The question is at which share of Ge replaced by Si the lattice parameter a of BaAlGe (P-6m2) equals 4.362 Å, to within 0.002 Å. It is answered by r2SCAN calculations carried out in GPAW 26.7.0. Runs are available only at the following settings: 0, 33.3, 66.7 and 100 %.

First run: setting 100 %, result 4.314 Å.

First run: boundary setting, value too low. Consequently only one direction is open. The next run, with 66.7 %, returns 4.330 Å.

Assuming a linear dependence between the last two runs gives 0 %. The closest setting available, 0 %, yields 4.362 Å.

This is within the tolerance, and the search ends.

The table records each run in the sequence in which it was performed.

| share replaced (%) | a (Å) |
|---|---|
| 100 | 4.314 |
| 66.7 | 4.330 |
| 0 | 4.362 |